Matching a required volume per atom within crystals that contain germanium

Candidates are taken from 10 crystals that contain germanium and calculated one by one with VASP at the optB88-vdW level, until one has a volume per atom within 0.60 Å³ of 14.35 Å³.

Known values of mean atomic mass for all candidates:

| candidate | structure | mean atomic mass (u) |
|---|---|---|
| GeO2 | P4_12_12 | 34.88 |
| GeBiSbTe4 | I-4m2 | 130.54 |
| Cu2HgGeTe2S2 | Fmm2 | 89.95 |
| GeSnSe3S | Pm | 76.72 |
| BaGaGeF | P4/nmm | 74.67 |
| PdIrGe2 | Pmc2_1 | 110.97 |
| MnFeCoGe | F-43m | 60.59 |
| GeSe2 | Ibam | 76.86 |
| CaAl2Ge2 | P-3m1 | 47.86 |
| SiGe5 | Imm2 | 65.21 |

The choice of the next candidate follows a trend seen in earlier results for crystals that contain germanium: a higher mean atomic mass mostly comes with a larger volume per atom. Candidate 1: CaAl2Ge2, result 21.68 Å³. The result exceeds the target. The next choice, GeO2, has a lower mean atomic mass of 34.88 u and gives 14.39 Å³. This crystal fits the search, which ends after two runs.